### Finding the share of Ga replaced by Al at which ScTaGa2Si2 (C2) reaches a wanted lattice parameter c

We look for the share of Ga replaced by Al at which ScTaGa2Si2 (C2) has a lattice parameter c of 5.147 Å (to within 0.003 Å), using PET-OMAD-S in UPET. Runs can be performed at 0, 25, 50, 75 and 100 %, but not at any intermediate setting.

The first calculation, at 25 %, yields 5.129 Å. Too low so far. To see which way to move, we add a run at 0 %, giving 5.110 Å.

A straight line through the last two runs reaches the target at about 49 %. The nearest available setting, 50 %, gives 5.147 Å. That result meets the target of 5.147 Å within the tolerance, and we stop after three runs.